The aim is to find, among 12 crystals that contain lanthanum, a crystal whose elastic constant C33 is 356 GPa to within 10 GPa. Candidates are calculated one after another using r2SCAN in the unnamed code. Values of the volume per atom, known from earlier calculations, are listed for all candidates below.

```json
[
  {"candidate": "LaSc2S4I (P4/mmm)", "volume per atom (Å³)": 30.8},
  {"candidate": "LaYGa2O6 (P4/mmm)", "volume per atom (Å³)": 11.3},
  {"candidate": "CaLa2MnO6 (R-3)", "volume per atom (Å³)": 13.0},
  {"candidate": "LaClO (P4/nmm)", "volume per atom (Å³)": 19.6},
  {"candidate": "LaLuAl2O6 (P-3m1)", "volume per atom (Å³)": 12.4},
  {"candidate": "LaN (wurtzite)", "volume per atom (Å³)": 21.9},
  {"candidate": "LaScAl2O6 (P-3m1)", "volume per atom (Å³)": 11.8},
  {"candidate": "KLaSn2O6 (P4/mmm)", "volume per atom (Å³)": 13.4},
  {"candidate": "Ca3La3Pb2 (R-3m)", "volume per atom (Å³)": 32.6},
  {"candidate": "LaGa2N3 (P-3m1)", "volume per atom (Å³)": 12.2},
  {"candidate": "LaAuSb2 (P4/nmm)", "volume per atom (Å³)": 26.5},
  {"candidate": "LaScO3 (P3m1)", "volume per atom (Å³)": 13.9}
]
```

Earlier results for crystals that contain lanthanum show that those with a larger volume per atom mostly have a lower elastic constant C33. This relation guides the choice of the next candidate.

The first result, for LaAuSb2, is 91 GPa. Being too low, the last result points to a smaller volume per atom. LaScAl2O6, with 11.8 Å³, is calculated next and gives 291 GPa. The result is too low, so a crystal with a smaller volume per atom is taken next: LaYGa2O6, with a volume per atom of 11.3 Å³. It gives 358 GPa. This crystal therefore meets the requirement, and the search concludes after three runs.